# Searching among crystals of space group R-3m that contain nitrogen for a target density

We search 11 crystals of space group R-3m that contain nitrogen for one with a density of 4.84 g/cm³ to within 0.30 g/cm³. Candidates are calculated one after another using PET-OMAD-S in UPET.

Each candidate's mean atomic mass is available beforehand and is shown below.

```
candidate   mean atomic mass (u)
Sc8AlGaN10                 29.82
CdCN2                      38.11
NaN3                       16.25
Y6ScInN8                   50.33
Sc3In2N5                   43.45
Sc4AlN5                    27.68
ScGaN2                     35.67
TiVN2                      31.71
Hf4TaC2N3                  96.10
TiTaN2                     64.21
TiNbN2                     42.20
```

Earlier results for crystals of space group R-3m that contain nitrogen show that those with a higher mean atomic mass mostly have a higher density. This tendency guides the choice among the candidates. For TiTaN2, the first candidate, the density comes out as 10.75 g/cm³. Since the result is too high, the next candidate should have a lower mean atomic mass. We choose Sc8AlGaN10, with 29.82 u, and obtain 4.64 g/cm³. This value agrees with the target of 4.84 g/cm³ within the tolerance, so this crystal is the one looked for.